Which of 15 crystals of two elements has a density of 2.20 g/cm³, to within 0.20 g/cm³? To answer this, the density is calculated candidate by candidate with PET-OMat-S+D3(BJ), using UPET.

Already available for every candidate is the mean atomic mass, listed in the following table.

| candidate | structure | mean atomic mass (u) |
|---|---|---|
| InSe | P-6m2 | 96.9 |
| NbAs2 | C2/m | 80.9 |
| BaH2 | Pnma | 46.4 |
| SiO2 | I-4 | 20.0 |
| BiI3 | P-3 | 147.4 |
| AlSe | P-6m2 | 53.0 |
| ZrBr4 | P2/c | 82.2 |
| Al2Se3 | Cc | 58.2 |
| AlO | Immm | 21.5 |
| NbAs | I4_1md | 83.9 |
| GaF3 | R-3c | 31.7 |
| InF3 | R-3c | 43.0 |
| La2O3 | P-3m1 | 65.2 |
| K2Te | antifluorite | 68.6 |
| SiGe3 | P3m1 | 61.5 |

For crystals of two elements, earlier results indicate that a higher mean atomic mass mostly comes with a higher density, so the next candidate is picked accordingly. For AlSe, with which the search opens, the result is 3.59 g/cm³. Because the last result is too high, we move to GaF3, whose mean atomic mass of 31.7 u is lower. The calculation yields 4.41 g/cm³. For GaF3 the result departs from the target instead of approaching it, so the mean atomic mass cannot be all that matters. The search goes on from here. To bring the value down toward the target, a crystal with a lower mean atomic mass is chosen next: SiO2, at 20.0 u, which gives 2.11 g/cm³. The crystal therefore matches the target within the tolerance and is the one the search was looking for.